### A worked search: elastic constant C11 across crystals of space group Fm-3m

Here we search among crystals. There are 11 crystals of space group Fm-3m to choose from. We want an elastic constant C11 of 313 GPa (within 3 GPa). Each calculation uses MACE with MACE-MPA-0+D3(BJ) and covers one candidate.

Before we start, here is the mean nearest-neighbour distance of each candidate, taken from earlier calculations.

| candidate | mean nearest-neighbour distance (Å) |
|---|---|
| Ba2TaBiO6 | 2.246 |
| Ba2ZrTiO6 | 2.191 |
| SrTi2SnO6 | 2.123 |
| SrTi2PbO6 | 2.130 |
| Ba2BiSbO6 | 2.251 |
| ZrTiPb2O6 | 2.160 |
| Sr2HfGeO6 | 2.098 |
| Sr2HfPbO6 | 2.236 |
| BaTi2PbO6 | 2.154 |
| Ba2ZrPbO6 | 2.291 |
| TiCd2SiO6 | 1.965 |

Among crystals of space group Fm-3m, a larger mean nearest-neighbour distance mostly goes with a lower elastic constant C11. This guides our choice.

First up: SrTi2SnO6. We get an elastic constant C11 of 333 GPa. Above the target, so the next candidate should have a larger mean nearest-neighbour distance. Ba2ZrTiO6, at 2.191 Å, gives 286 GPa. From a straight line through the last two results, we expect the target near a mean nearest-neighbour distance of 2.152 Å. Among those left, BaTi2PbO6 is nearest, with 2.154 Å. There we get 293 GPa. To bring the value up, the next candidate has a smaller mean nearest-neighbour distance: SrTi2PbO6 (2.130 Å). The result is 314 GPa. We have found the crystal we were looking for. The search is over.